The aim of this series of runs is to find the biaxial strain in the (10-10) plane at which the mean nearest-neighbour distance of Zn5CdSeS5 (P3m1) reaches 2.394 Å, within 0.002 Å. Each run is a PBE calculation in VASP. Calculations in this data set can be run only at -1.6, -0.8, 0, +0.8 and +1.6 %, and no intermediate settings are available.

At 0 %, the starting point, the calculation yields 2.381 Å. The value so far was too low, and since stretching a crystal usually moves its atoms apart, the search moved to +0.8 %, which gave 2.389 Å.

According to a linear estimate based on the last two runs, the target is reached at about +1.30 %. The nearest available setting is +1.6 %, where the result is 2.398 Å. Between the neighbouring settings +0.8 % and +1.6 % the result passes the target of 2.394 Å, but neither of them lands within the tolerance, and no setting satisfies the search. The nearest result belongs to +1.6 %, with 2.398 Å. Interpolating linearly between the two gives an estimate of about +1.24 %.